The question is at which pressure the volume per atom of SrTiO3 (cubic perovskite) reaches 11.55 Å³, within 0.01 Å³. Calculations with PBEsol in VASP 6.6.1 are used to answer it. Calculations are available only at 0, 1.5, 3 and 4.5 GPa.

The search begins at 0 GPa, which yields 11.83 Å³.

Because pressure lowers the volume per atom, the search can respond to a value that is too high in a definite way. It continues with 1.5 GPa. That run gives 11.73 Å³.

Fitting a straight line through the last two runs suggests about 4.2 GPa. At 4.5 GPa, the nearest available setting, the value is 11.56 Å³.

This lies within the tolerance of the target, and the search ends.